**Pressure as a control parameter for the mean nearest-neighbour distance of LaScO3 (P-6m2)**

The question addressed here is the pressure needed for the mean nearest-neighbour distance of LaScO3 (P-6m2) to reach 2.1849 Å within 0.0020 Å. It is answered by PET-OMAD-S calculations run in UPET 0.3.1. Calculations are available only at 0, 1.5, 3 and 6 GPa.

Beginning at 3 GPa, the calculation returns 2.1811 Å. So far the value is too low. It is known that pressure usually brings the atoms closer together. The next run accordingly used 1.5 GPa and obtained 2.1902 Å. The neighbouring settings 1.5 GPa and 3 GPa give results on either side of 2.1849 Å, both outside the tolerance. No setting in the search satisfies it. The best available is 3 GPa, with 2.1811 Å, while a linear estimate puts the target at about 2.4 GPa.